The question is which of 12 crystals that contain tin has a maximum zone-centre phonon frequency without LO shift of 1137.97 cm⁻¹, within 30.00 cm⁻¹. The maximum zone-centre phonon frequency without LO shift is calculated with PET-OMat-S in UPET, one candidate at a time.

Earlier calculations give the volume per atom for each candidate, as shown below.

```
candidate    structure  volume per atom (Å³)
ZnSnN2            R-3m                  11.6
Si2Sn3             R3m                  29.6
Au3Pd4Sn2        P-3m1                  20.8
V2GeSn            P3m1                  19.4
Ni2Sn         P6_3/mmc                  14.0
Si2Ge3SnN8        Imm2                  10.2
Pd4SnN4          P-43m                  14.6
SiSnC8              Cm                   8.3
WSnO5             Amm2                  14.6
CaSn3       Cu3Au type                  27.2
Ti2HgSn           Pmmm                  19.1
Na2WSnO6           R-3                  12.2
```

Among crystals that contain tin, a larger volume per atom has in earlier results mostly gone with a lower maximum zone-centre phonon frequency without LO shift, which served as a guide in choosing the next candidate.

The initial candidate, WSnO5, has a calculated maximum zone-centre phonon frequency without LO shift of 862.93 cm⁻¹. The value being too low, the search turns to SiSnC8, which has a smaller volume per atom (8.3 Å³). Its calculated value is 1118.79 cm⁻¹. Its result meets the target of 1137.97 cm⁻¹ within the tolerance, which identifies it as the crystal sought.